# Searching crystals that contain zinc for a target band gap

Among 11 crystals that contain zinc, the one with a band gap of 1.19 eV, within 0.05 eV, is sought. The band gap is calculated for one candidate at a time, with PBE in the unnamed code. The mean nearest-neighbour distance of each candidate is known from earlier calculations. The values are listed below.

| candidate | mean nearest-neighbour distance (Å) |
|---|---|
| Zn3CdTe2SeS (Cm) | 2.51 |
| ZnSe (wurtzite) | 2.48 |
| Zn3CdTe2Se2 (Fmm2) | 2.57 |
| ZnPb3 (P6_3/mmc) | 3.37 |
| ZnHgSe2 (R3m) | 2.54 |
| MgZn2O3 (P6_3mc) | 2.00 |
| Zn3CdO4 (Pm) | 2.02 |
| MgZn3Bi2S (P4/mmm) | 2.78 |
| MgZn3S4 (R-3m) | 2.56 |
| ZrZn4Sb2As2 (P4/mmm) | 2.70 |
| Mg2ZnSi3N6 (P31m) | 1.79 |

For crystals that contain zinc, earlier results indicate that a larger mean nearest-neighbour distance mostly goes with a smaller band gap. The candidates are chosen with this in mind.

For MgZn3Bi2S, taken first, a band gap of 0.00 eV is found. Too low a value is found. Next comes Mg2ZnSi3N6, whose mean nearest-neighbour distance is smaller, at 1.79 Å. The result is 1.21 eV. This crystal is accordingly the one looked for, and no further crystals are examined.